### Screening films that contain oxygen by ionisation energy

The question is which of 11 films that contain oxygen has an ionisation energy of 5.281 eV, within 0.090 eV. We calculate the ionisation energy one candidate at a time, with LDA in CP2K.

Earlier calculations give the mean nearest-neighbour distance of each candidate, as listed below.

<table>
<tr><th>candidate</th><th>crystal structure</th><th>film</th><th>mean nearest-neighbour distance (Å)</th></tr>
<tr><td>Mg3Zn2O5(010)</td><td>Immm</td><td>6.4 Å</td><td>2.09</td></tr>
<tr><td>LaSO(110)</td><td>Cmce</td><td>5.4 Å</td><td>2.15</td></tr>
<tr><td>SnO2(001)</td><td>Fd-3m</td><td>11.2 Å</td><td>2.06</td></tr>
<tr><td>MgZnO2(110)</td><td>–</td><td>8 Å, Zn at the surface</td><td>2.10</td></tr>
<tr><td>ZrO2(100)</td><td>P4_2/nmc</td><td>7.2 Å</td><td>2.00</td></tr>
<tr><td>Y2O3(0001)</td><td>R-3c</td><td>7.5 Å</td><td>2.13</td></tr>
<tr><td>CdGeO3(11-20)</td><td>R-3c</td><td>5.3 Å</td><td>1.90</td></tr>
<tr><td>YPO4(110)</td><td>I4_1/amd</td><td>12.2 Å</td><td>1.66</td></tr>
<tr><td>LaYO3(11-20)</td><td>P3m1</td><td>7.6 Å</td><td>2.20</td></tr>
<tr><td>ZnCdO2(11-20)</td><td>–</td><td>8 Å, Cd at the surface</td><td>1.97</td></tr>
<tr><td>LaAlO3(100)</td><td>I4/mcm</td><td>10.8 Å</td><td>1.95</td></tr>
</table>

For films that contain oxygen, earlier results suggest that where the mean nearest-neighbour distance is larger, the ionisation energy is mostly lower. That points us toward the next candidate. We start with LaAlO3(100), which gives 6.555 eV. That is too high, so we turn to a crystal with a larger mean nearest-neighbour distance: MgZnO2(110), whose mean nearest-neighbour distance is 2.10 Å. It gives 4.776 eV. A straight line through the last two results puts the target at a mean nearest-neighbour distance of about 2.06 Å. Of the remaining candidates, SnO2(001) comes nearest (2.06 Å), and it gives 6.730 eV. If we draw a straight line through the last two results, the target falls at a mean nearest-neighbour distance of roughly 2.09 Å. The closest candidate left is Mg3Zn2O5(010), at 2.09 Å, which yields 5.299 eV. The search is complete after four runs, since this crystal meets the requirement.